On locating a prescribed formation energy among crystals of space group Imm2 that contain silicon

It is asked which of 12 crystals of space group Imm2 that contain silicon has a formation energy of -0.271 eV/atom, within 0.020 eV/atom. The formation energy is calculated with PBEsol in SIESTA for one candidate at a time. For each candidate, the volume per atom has already been calculated. The values are given below.

| candidate | volume per atom (Å³) |
|---|---|
| SrZn2Si2 | 18.73 |
| CaZn2Si2 | 17.59 |
| SiGeSn | 25.74 |
| Hf2CoRu2Si4 | 15.42 |
| Co3PdRuSi10 | 13.68 |
| Si4Ge3Sn3 | 25.25 |
| LaZn2Si2 | 18.19 |
| Co3NiRuSi10 | 13.15 |
| Si3GeC2 | 13.13 |
| Si9Sn5 | 24.96 |
| Hf2CoPt2Si4 | 16.64 |
| Si9Ge5 | 21.34 |

In earlier results for crystals of space group Imm2 that contain silicon, the formation energy mostly rises with the volume per atom, a larger volume per atom going with a higher formation energy. This trend guides the selection.

The first candidate is LaZn2Si2, for which a formation energy of -0.403 eV/atom is obtained. The value is too low. The next candidate is therefore Si9Ge5, whose volume per atom is larger, at 21.34 Å³, and for which 0.013 eV/atom is obtained. If the last two results are joined by a straight line, the target corresponds to a volume per atom of about 19.19 Å³. Among the remaining crystals, SrZn2Si2, at 18.73 Å³, lies nearest. It yields -0.276 eV/atom. With this, the crystal that was sought has been found.